### Which of the crystals that contain lead has the wanted band gap

Using HSE06@PBE in GPAW, candidates among 10 crystals that contain lead are calculated one by one until one has a band gap within 0.100 eV of 2.965 eV. The crystal structures were relaxed beforehand with another method, rev-vdW-DF2.

Each candidate's mean atomic mass is listed here:

| candidate | mean atomic mass (u) |
|---|---|
| Ge3Pb5O8 (Cm) | 86.37 |
| SnPbO2 (P4mm) | 89.48 |
| Pb4SeS3 (P4/mmm) | 125.49 |
| Sn2Pb2Se3S (Pm) | 115.10 |
| CdPbTe2 (Pmn2_1) | 143.70 |
| BaPb2C2O6F2 (R-3m) | 54.60 |
| GePbS3 (P2_1/c) | 75.20 |
| PbF4 (I4/mmm) | 56.64 |
| Ge3PbTe3S (Pm) | 104.99 |
| HgPbSeS (R3m) | 129.71 |

Earlier results for crystals that contain lead show that those with a higher mean atomic mass mostly have a smaller band gap. This guides the choice of the next candidate.

Starting with SnPbO2, the result is 1.232 eV.

That is too low, so a crystal with a lower mean atomic mass comes next: BaPb2C2O6F2, with a mean atomic mass of 54.60 u. It gives 5.289 eV.

From the last two results, a linear estimate points to a mean atomic mass of about 74.58 u. Of the remaining crystals, GePbS3, at 75.20 u, is nearest. It gives 2.502 eV.

The result lies below the target, so PbF4, whose mean atomic mass is lower at 56.64 u, is tried. It gives 3.698 eV.

Based on the results so far and the search rule, the mean atomic mass of the wanted crystal should lie between 56.64 u and 75.20 u. None of the untried candidates has a value there, so the search stops without a result. The closest value, 2.502 eV, belongs to GePbS3.